## Finding the strain along [0001] under uniaxial stress that gives In2AsP (R3m) a set volume per atom

At which strain along [0001] under uniaxial stress does the volume per atom of In2AsP (R3m) come to 26.83 Å³? We accept results within 0.01 Å³. The calculations use PET-OMAD-S in UPET 0.3.1. The runs are limited to -1, -0.5, 0, +0.5 and +1 %.

The first result, at −0.5 %, is 26.71 Å³. The result was too low, so the setting had to change. From physics, stretching a crystal usually gives it more volume. This points to 0 %, which gave 26.79 Å³. The last step helped, but it was too small. The next run is at +0.5 %, further on. It gives 26.85 Å³. The settings 0 % and +0.5 % are neighbours. The target of 26.83 Å³ lies between their results. Neither result is within the tolerance. The closest one is +0.5 %, with 26.85 Å³. A straight line between the two results reaches the target at about +0.33 %.